The question for Ga3InTe4 (P3m1) is at which strain along [1-100] under uniaxial stress its volume per atom reaches 31.123 Å³, within 0.010 Å³. We answer it with PBE+D3(BJ) calculations in VASP. It is worth keeping in mind that the runs are limited to a fixed set of settings, namely 0, +0.5, +1 and +1.5 %.

The search begins at +1 %, where the value is 31.248 Å³.

As stretching a crystal usually gives it more volume, and the present value is too high, the search moves towards +0.5 %. With this setting we obtain 31.123 Å³. The result therefore meets the target of 31.123 Å³ within the tolerance, and we end the search.